# Progress report: biaxial strain in the (001) plane and the maximum zone-centre phonon frequency without LO shift of SnO2 (rutile)

For SnO2 (rutile), I want to know at which biaxial strain in the (001) plane the maximum zone-centre phonon frequency without LO shift equals 660.79 cm⁻¹ to within 2.00 cm⁻¹. I run MACE 0.3.16 with MACE-MPA-0 at a series of settings to find out. I can only run calculations at the following settings: 0, +1, +2 and +3 %.

My first calculation was at 0 %. The result is 706.44 cm⁻¹. Since the first value, taken at one end of the available settings, was too high, the remaining candidates all lie on a single side. Next comes +1 %, and it gives 690.12 cm⁻¹. Drawing a straight line through the last two results, I estimate the target at roughly +2.8 %. I ran the closest available setting, +3 %, and got 660.43 cm⁻¹. This meets the target within the tolerance, so I concluded the search after three runs.